The question is which of 9 crystals of four elements has a shear modulus of 75.90 GPa, within 3.00 GPa. It is answered by calculating the shear modulus of the candidates one by one, with PET-OMat-S in UPET.

From earlier calculations, the volume per atom is already available for every candidate. These values are shown below.

```
candidate    structure  volume per atom (Å³)
MnFe4Co2Ni3       P4mm                11.103
CrCd2Pt2Ru         R3m                19.681
Ga2In3As2P3        R3m                25.403
GaInBiP            R3m                29.766
AlIn4As3P2         R3m                27.080
FeCo2SnB        P4/mmm                11.618
GaAgHg2Te4       I-42m                34.265
MgZnHg3Te5        Imm2                34.847
Zr2Ta3CrN6        P3m1                11.164
```

The choice of candidates can be guided by earlier results for crystals of four elements. In those, the shear modulus was mostly lower when the volume per atom was larger.

The search is started with CrCd2Pt2Ru. Its shear modulus comes out as 18.57 GPa. A smaller volume per atom should bring the value up, so MnFe4Co2Ni3 is chosen, with 11.103 Å³. Its result is 76.38 GPa. The crystal that was sought has thus been found.